This search addresses the pressure at which SnTeSe (P6_3mc) attains a density of 6.75 g/cm³ (tolerance 0.01 g/cm³), using GPAW at the PBE+D3(BJ) level. The accessible settings were limited to 0, 0.5, 1 and 1.5 GPa, and no intermediate values were considered.

The first run, at 0.5 GPa, gives 6.69 g/cm³. The current value was too low. Given that pressure raises the density, a run at 1.5 GPa was carried out, and 6.81 g/cm³ was found. From a straight line through the two most recent results, the target is expected at about 1.00 GPa. At 1 GPa, the nearest available setting, 6.75 g/cm³ is obtained. The result falls within the tolerance, and the search was terminated at this point.

The calculations described above are collected below, ordered as they were performed.

| pressure (GPa) | density (g/cm³) |
|---|---|
| 0.5 | 6.69 |
| 1.5 | 6.81 |
| 1 | 6.75 |